We search 11 crystals that contain silicon for a band gap of 2.0 eV, within 0.2 eV, calculating one candidate at a time with B3LYP in VASP. Structural relaxation was done separately, with PBEsol, before these calculations. For all candidates, the mean atomic mass is known in advance:

| candidate | structure | mean atomic mass (u) |
|---|---|---|
| Si3Ge2 | R3m | 45.9 |
| SiGeN2O | Cc | 28.9 |
| SiGeAs2O | Cc | 53.3 |
| Si4GeSnO12 | C2 | 27.5 |
| KSrSiO3F | P-6m2 | 31.7 |
| Si2CO6 | C222 | 18.2 |
| ZrSiC2 | P3m1 | 35.8 |
| Si3N4 | P6_3/m | 20.0 |
| SiO2 | C2/c | 20.0 |
| GeSiC2 | P6_3mc | 31.2 |
| SiGeP2O | Cc | 35.7 |

Since earlier results for crystals that contain silicon mostly pair a higher mean atomic mass with a smaller band gap, the candidates are chosen accordingly.

A first calculation for Si3Ge2 gives 1.6 eV. This is too low, so a crystal with a lower mean atomic mass is next: ZrSiC2, with a mean atomic mass of 35.8 u. It gives 2.0 eV. This crystal meets the target of 2.0 eV within the tolerance, and the search stops.